Searching over the biaxial strain in the (001) plane for a target density in HfTiO4 (P-42_1m)

We look for the biaxial strain in the (001) plane that brings the density of HfTiO4 (P-42_1m) to 6.95 g/cm³, with a tolerance of 0.01 g/cm³, using r2SCAN calculations in VASP. The set of available settings is limited to -0.5, 0, +0.5 and +1 %.

The first run, at 0 %, gives 7.04 g/cm³. The current value is too high, and stretching a crystal usually lowers its density. This points towards +0.5 %, where the result is 7.00 g/cm³. A straight line through the last two runs reaches the target at about +1.12 %. The nearest available setting is +1 %, which gives 6.95 g/cm³. The target of 6.95 g/cm³ is reached at +1 %, which gives 6.95 g/cm³. This took three runs.